## Finding the thickness of a film with (10-10) faces at which Pd6Si2Ge (P-62m) reaches a target mean nearest-neighbour distance

At which thickness of a film with (10-10) faces does the mean nearest-neighbour distance of Pd6Si2Ge (P-62m) come to 2.434 Å, within 0.002 Å? This was determined from r2SCAN calculations in VASP 6.6.1. Within this study, runs can be made at 5.7, 11.3, 17 and 22.7 Å and at no other setting.

At 5.7 Å, the initial calculation yields 2.391 Å. 17 Å was tried next, because the first run, made at the end of the range of settings, gave a value that was too low and left candidates on one side only. It gave 2.431 Å. Continuing beyond the previous setting to 22.7 Å gives 2.435 Å. No further settings were tried, as this value falls within the tolerance. The search thus required three runs.